We look for the pressure that gives CaS (rock salt) an isotopically pure lattice thermal conductivity at 300 K of 37.16 W/(m K), to within 0.60 W/(m K), using PBEsol in Quantum ESPRESSO. We can run the calculations only at 0, 1, 2 and 3 GPa.

We begin with 0 GPa, which yields 29.72 W/(m K). The value from the first run, at an end of the range, is too low. The search therefore continues on the remaining side with 1 GPa, and the result is 33.66 W/(m K). From the last two runs a straight line gives roughly 1.9 GPa. We take 2 GPa as the nearest setting. Result: 37.57 W/(m K). That is within the tolerance. The search takes three runs in total.